I looked for one of 9 crystals of 5 elements with a minimum direct gap of 1.704 eV within 0.200 eV, calculating the candidates one by one with MS2 in GPAW 26.7.0. These calculations start from structures relaxed earlier with r2SCAN. The table below lists each candidate together with its mean atomic mass, known beforehand.

| candidate | structure | mean atomic mass (u) |
|---|---|---|
| ZnCu2GeSe2S2 | Fmm2 | 60.90 |
| Cs2K3CuTeO2 | P-4m2 | 67.36 |
| KPH2SeO3 | Cm | 24.88 |
| KPTeH2O3 | Cm | 30.96 |
| Tl2SnBiAsS6 | P3 | 91.25 |
| KPH2SO3 | Cm | 19.02 |
| SrCaZrHfO6 | F-43m | 49.34 |
| NaLiHf4Bi2O12 | Pm | 67.69 |
| Cs2SnI4BrCl | I4mm | 111.94 |

Past results for crystals of 5 elements show the mean atomic mass and minimum direct gap moving in opposite directions for the most part, with a higher mean atomic mass generally meaning a smaller minimum direct gap. That shaped the order of the search. First up was Cs2SnI4BrCl, at 0.882 eV. That is too low, so the next candidate had a lower mean atomic mass: NaLiHf4Bi2O12, at 67.69 u. It gave 3.678 eV. Drawing a straight line through the two latest results gives about 98.93 u for the mean atomic mass. Tl2SnBiAsS6, at 91.25 u, is the nearest of the remaining crystals, and its result was 1.405 eV. No luck, I'm sorry to say. The search is done, and whilst the results and the guiding rule suggest a mean atomic mass somewhere from 67.69 u to 91.25 u, there isn't an untried candidate within those bounds. Of everything tested, Tl2SnBiAsS6 came nearest, at 1.405 eV.